Here the task is to pick, out of 10 crystals that contain indium, one whose longitudinal speed of sound is 3.791 km/s, within 0.100 km/s. Each candidate is run separately with PET-OMat-S in UPET. For each candidate, the mean nearest-neighbour distance is available from earlier calculations:

```
candidate       structure  mean nearest-neighbour distance (Å)
InCu2Sb             P-6m2                                2.614
Al7In2Ni6              R3                                2.456
Al3In2Sb4P            R3m                                2.643
In2NiCu2Ag3          Amm2                                2.736
Sc3GaIn2N6             Pm                                2.217
MgTiIn2N4           P-6m2                                2.090
In2NiPd              C2/m                                2.688
GaIn5N6             P-6m2                                2.161
NbInPt       half-Heusler                                2.722
YScIn2N4             Pmm2                                2.320
```

To pick the next candidate, it helps that earlier results for crystals that contain indium show the longitudinal speed of sound mostly falling as the mean nearest-neighbour distance rises: a larger mean nearest-neighbour distance tends to mean a lower longitudinal speed of sound. The first candidate is InCu2Sb, and its longitudinal speed of sound comes out as 3.926 km/s. Since the result is above the target, I picked Al3In2Sb4P, with a larger mean nearest-neighbour distance of 2.643 Å, and got 4.125 km/s. Against expectation, Al3In2Sb4P lands further from the target, which shows that mean nearest-neighbour distance isn't the only factor. To bring the value down, In2NiCu2Ag3 is next, as its mean nearest-neighbour distance is larger (2.736 Å). The result is 3.765 km/s. With that, the search is over, since this crystal meets the target within tolerance.